This search aims to find the strain along [100] under uniaxial stress at which GaCuTe2 (I-42d) attains a volume per atom of 26.92 Å³, to within 0.02 Å³, using PBEsol calculations in VASP 6.6.1. Because the runs could be performed only at -1.5, 0, +1.5 and +3 %, the search for the wanted value is restricted to these settings.

The search opens with a run at 0 %, which gives 26.81 Å³. The value so far was too low. Because stretching a crystal usually gives it more volume, the next run used +1.5 %, which gave 26.92 Å³. This lies within the tolerance, so the search ends here.